## Finding the biaxial strain in the (0001) plane at which CsMgCl3 (P6_3/mmc) reaches a target density

We wanted to find the biaxial strain in the (0001) plane at which the density of CsMgCl3 (P6_3/mmc) came to 3.108 g/cm³, within 0.010 g/cm³, and answered this with PBE calculations in VASP 6.6.1. Only -3.6, -2.4, -1.2 and 0 % were open to calculation, so the answer had to be chosen from among these values.

We began at -2.4 % and obtained 3.045 g/cm³. Given a value that was too low, and given that stretching a crystal usually lowers its density, the search moved to -3.6 %. The calculation returned 3.114 g/cm³.

This fell within the tolerance, so the search was complete after two runs. An interpolation between the runs placed the exact value of 3.108 g/cm³ at about -3.50 %.